Using VASP 6.6.1 at the LAK level, we looked for a crystal among 11 crystals that contain nitrogen whose band gap is 0.366 eV, within 0.070 eV, one calculation at a time. The crystal structures had been relaxed beforehand with r2SCAN.

The mean atomic mass is already known for each candidate:

```
candidate            mean atomic mass (u)
Sc2AlIn3N6 (P2/m)                    45.4
AlIn3P3N (P3m1)                      59.8
Sc3Al2InN6 (P1)                      32.3
YN (rock salt)                       51.5
TiMo3N4 (P-6m2)                      49.0
Ga3B2SbAs3N3 (P31m)                  51.6
GaIn5N6 (Amm2)                       60.7
Sc5InN6 (Cmmm)                       35.3
TiTa2Nb2N5 (P-6m2)                   66.6
Ga4As2PN (I-4)                       59.2
Zr2HfCN2 (P-3m1)                     66.8
```

The choice is guided by earlier results for crystals that contain nitrogen: in these, a higher mean atomic mass usually comes with a smaller band gap. The first candidate is Sc3Al2InN6, with a band gap of 2.079 eV. The value is too high, so the next candidate, GaIn5N6, has a higher mean atomic mass (60.7 u). It yields 0.512 eV. A linear estimate from the last two points suggests a mean atomic mass near 63.3 u. The closest remaining candidate is TiTa2Nb2N5, at 66.6 u, giving 0.000 eV. The closest result was 0.512 eV, obtained for GaIn5N6. That is not close enough, as the results and the guiding rule indicate a mean atomic mass between 60.7 u and 66.6 u, and no candidate left untried lies in that range. The search therefore closes without a result.